Tuning CsBaI3 (Pnma) to a target effective hole mass by way of the share of Cs replaced by Rb

The question is at which share of Cs replaced by Rb the effective hole mass of CsBaI3 (Pnma) comes to 1.00 mₑ, within 0.01 mₑ. It is settled by vdW-DF-C09 calculations run in SIESTA 5.4.2. The crystal structures had been relaxed with PBEsol before these calculations. Calculations are available at 25, 50, 75 and 100 % and at no other settings.

At 75 % the result is 0.98 mₑ.

Too low, with no direction known from one run. Second run at 50 %: 1.00 mₑ. Close enough to 1.00 mₑ, and the search stops here.